# Solution: picking one of the crystals that contain vanadium with a set maximum zone-centre phonon frequency without LO shift

Sought is a crystal among 8 crystals that contain vanadium whose maximum zone-centre phonon frequency without LO shift lies within 20.0 cm⁻¹ of 639.3 cm⁻¹. Calculations use vdW-DF-C09 in SIESTA, one candidate after another. For each candidate, earlier calculations provide the mean nearest-neighbour distance:

```
candidate         mean nearest-neighbour distance (Å)
VWC2 (Pmm2)                                    2.1429
V2CN (P4/mmm)                                  2.0560
HfVN2 (Pmmn)                                   2.1291
VTe2 (CdI2 type)                               2.7048
V2RuRe (Heusler)                               2.5963
VAgP2 (R-3m)                                   2.5058
Li2VSbO6 (R-3)                                 1.9009
VS2 (CdI2 type)                                2.3401
```

To choose the next candidate, use the trend seen earlier for crystals that contain vanadium: those with a larger mean nearest-neighbour distance mostly have a lower maximum zone-centre phonon frequency without LO shift. First comes Li2VSbO6. Its maximum zone-centre phonon frequency without LO shift is 775.1 cm⁻¹. The result lies above the target, so V2CN, whose mean nearest-neighbour distance is larger at 2.0560 Å, is tried. It gives 619.7 cm⁻¹. Match found. The search is complete after two runs.